Task: find the pressure at which the minimum direct gap of SiO2 (P3_221) reached 6.277 eV, within 0.010 eV. Calculations were run with LDA in GPAW 26.7.0. We could run the calculations at 0, 1.5, 3 and 4.5 GPa, and at no other settings.

The first run, at 0 GPa, gave 6.184 eV. The first run had used a setting at one end of the range, and its result was too low. Only settings on one side were left, so 3 GPa came next. It gave 6.327 eV. Fitting a straight line to the last two runs gave about 2.0 GPa. The closest setting on hand, 1.5 GPa, was run next and gave 6.271 eV. The search ended here, since the result was inside the tolerance. Total: three runs.